For InSb (zinc blende), the minimum direct gap is to reach 0.47 eV, within 0.02 eV. The thickness of a film with (110) faces needed for this is found with PBEsol calculations in PySCF 2.15.1. All structures had first been relaxed with PBE. Values can be obtained at 7, 9.4, 11.7 and 14.1 Å, but not in between.

A first run is made at 14.1 Å. The result is 0.37 eV. Too low a result at the end of the range leaves only one direction open. The first run gave such a result. The next run therefore uses 9.4 Å. It yields 0.69 eV.

The target lies between the results at 9.4 Å and 14.1 Å. So the next run is at 11.7 Å, between the two. It gives 0.47 eV. This lies close enough to the target of 0.47 eV. The search stops after three runs.

The table below lists all runs in the order in which they were made.

```
thickness (Å)  minimum direct gap (eV)
14.1                              0.37
9.4                               0.69
11.7                              0.47
```